The minimum direct gap of Ge4Se3S (Pm) and the pressure needed to reach a given value

The question for Ge4Se3S (Pm) is this: at which pressure does its minimum direct gap come to 0.89 eV, within 0.01 eV? Calculations with rev-vdW-DF2 in Quantum ESPRESSO will tell us. Here the choice is limited: a run can be performed at 0, 1, 2, 3 and 4 GPa, and at no other setting.

The search opens with a run at 0 GPa, which gives 1.00 eV.

A value that is too high at an end of the range tells us which way to go, since settings exist on one side only. The next step is 2 GPa, and this run gives 0.89 eV.

Since this is within the tolerance of the target, the search ends at this point.